For MnB2 (P6/mmm), we need the biaxial strain in the (0001) plane at which its density comes to 5.50 g/cm³ within 0.01 g/cm³. We find it with PET-OMat-S runs in UPET. Runs can only be done at -1.6, -0.8, 0, +0.8 and +1.6 %.

Starting at 0 %, the calculation yields 5.62 g/cm³. So far the result is too high. Given that stretching a crystal usually lowers its density, +1.6 % is the natural next step, and it gives 5.50 g/cm³. That is close enough to the target of 5.50 g/cm³, and the search stops here.